# Search for the biaxial strain in the (110) plane that gives CsCl (CsCl type) a target minimum direct gap

The question is at which biaxial strain in the (110) plane the minimum direct gap of CsCl (CsCl type) reaches 6.304 eV, within 0.006 eV. Calculations with HSE06@PBE in GPAW answer it. Before these calculations, all structures were relaxed with PBE. Calculations can be performed at -0.75, 0, +0.75 and +1.5 % and at no other setting.

The first setting is 0 %. It yields 6.279 eV. This is below the target. A second point is needed to see the trend. It is taken at +0.75 % and gives 6.231 eV. The last step went the wrong way. The next run is at -0.75 %, on the other side. It gives 6.304 eV. This matches the target of 6.304 eV closely enough. The search ends.